Which strain along [100] under uniaxial stress gives FeAs2 (Pnnm) a transverse strain of 0.6 %? A result within 0.1 % counts as a hit. Runs are made with r2SCAN in VASP. The calculations can be done only at -3, -1.5, +1.5 and +3 %.

A first run at +3 % gives −0.7 %. The result so far is too low. We know that a crystal that is stretched in one direction usually shrinks across it. So the next run uses +1.5 %. It gives −0.4 %. Draw a straight line through the last two results. It meets the target near −3.5 %. The closest setting we can use is −3 %, which gives 0.9 %. A linear estimate from the last two runs points to about −2.0 %. We take the nearest setting, −1.5 %. The result is 0.4 %. The settings −3 % and −1.5 % are neighbours. The target of 0.6 % lies between their results. Neither result is within the tolerance. The closer one is −1.5 %, with 0.4 %. A straight line between the two results reaches 0.6 % at about −2.1 %.